## The effective electron mass of crystals that contain antimony: a screening study

The search covers 10 crystals that contain antimony, with a target effective electron mass of 0.640 mₑ and a tolerance of 0.020 mₑ. The effective electron mass of one candidate at a time is calculated with PBEsol in VASP 6.6.1. The table lists the minimum direct gap of the candidates, as obtained in earlier calculations.

\begin{tabular}{lr}
\hline
candidate & minimum direct gap (eV) \\
\hline
Ba8Sb4H2O (I4/mmm) & 0.50 \\
YSb5O12 (R-3m) & 3.31 \\
TiCdSb2S6 (R3) & 0.89 \\
AlGaSbN3 (Cc) & 1.76 \\
Zn2SbAsO7 (C2/m) & 1.65 \\
Al5Sb3As2 (I-4m2) & 0.72 \\
Ba4Sb2O (I4/mmm) & 0.50 \\
NaSbO3 (Cmcm) & 1.00 \\
YSbO4 (I4\_1/amd) & 2.38 \\
Al7GaSb4As4 (Cm) & 0.43 \\
\hline
\end{tabular}

Earlier results for crystals that contain antimony show that a larger minimum direct gap mostly comes with a larger effective electron mass. This trend guides the choice of candidates.

1. For Al7GaSb4As4, the first candidate, the effective electron mass comes out as 0.119 mₑ.
2. Too low. Moving to a larger minimum direct gap, the next candidate is Zn2SbAsO7 (1.65 eV), with a result of 0.262 mₑ.
3. Since the value falls short of the target, a crystal with a larger minimum direct gap is chosen next. This is YSb5O12, at 3.31 eV, which gives 1.287 mₑ.
4. The linear estimate from the last two results is a minimum direct gap of about 2.26 eV. YSbO4, with 2.38 eV, is the nearest remaining candidate. Its result is 0.384 mₑ.

Outcome of the screening: no match. Expected range of minimum direct gap, from the results and the search rule: 2.38 eV to 3.31 eV. Untried candidates in that range: none. Closest computed value: 0.384 mₑ, for YSbO4.